## Searching crystals that contain vanadium for a target maximum zone-centre phonon frequency without LO shift

Among 10 crystals that contain vanadium, we looked for a maximum zone-centre phonon frequency without LO shift of 660 cm⁻¹, within 30 cm⁻¹. The maximum zone-centre phonon frequency without LO shift was computed with MACE-MPA-0+D3(BJ) in MACE 0.3.16 for one candidate at a time. The table gives the mean atomic mass, known beforehand for all candidates.

```
candidate,structure,mean atomic mass (u)
VAsO5,Pmn2_1,29.41
ZrHfVS6,P3m1,57.00
KVF3,cubic perovskite,29.41
VSnS4,P3m1,49.65
VCu3Se4,P-43m,69.68
TiVO4,P2_1/m,27.13
CaTaVO6,F-43m,40.88
Li2NbVO6,R-3,25.37
VFeSb,half-Heusler,76.18
HfVO4,P-4m2,48.90
```

For crystals that contain vanadium, earlier results show that the maximum zone-centre phonon frequency without LO shift is mostly lower where the mean atomic mass is higher. The search made use of this. We began with CaTaVO6, which gives 929 cm⁻¹. The result exceeds the target. ZrHfVS6, with its higher mean atomic mass of 57.00 u, gives 345 cm⁻¹. The linear estimate for the mean atomic mass is 48.31 u. Among those left, HfVO4 is closest, at 48.90 u. Its value is 650 cm⁻¹. The result lies within the tolerance. This crystal is the one sought for a target of 660 cm⁻¹, found after three runs.